This search looks for the thickness of a film with (100) faces at which the mean nearest-neighbour distance of NaAlGe (P4/nmm) comes to 2.736 Å, to within 0.001 Å. PET-OMAD-S calculations, run in UPET. Runs are possible only at 6.2, 8.3, 10.4 and 12.4 Å.

At 8.3 Å the result is 2.719 Å.
Result too low, direction unknown. At 6.2 Å: 2.718 Å.
Wrong direction. Switching to 10.4 Å gives 2.732 Å.
The last step helped but fell short. Going on to 12.4 Å gives 2.736 Å.
The target is met within tolerance after four runs. No further runs.